At what pressure does InCuO2 (R-3m) reach a Grüneisen parameter of 0.585, within 0.010? I worked it out with PBEsol calculations in Quantum ESPRESSO. Keep in mind that I can only compute at 0, 1.5, 3 and 6 GPa.

First I tried 0 GPa. That gives 0.654. With the first run placed at one end of the range of settings and its result too high, all remaining candidates lie on a single side. Among them, 1.5 GPa comes next, and it gives 0.578.

This is close enough to 0.585, so no further runs were needed. Between the runs, an interpolation puts exactly 0.585 at about 1.36 GPa.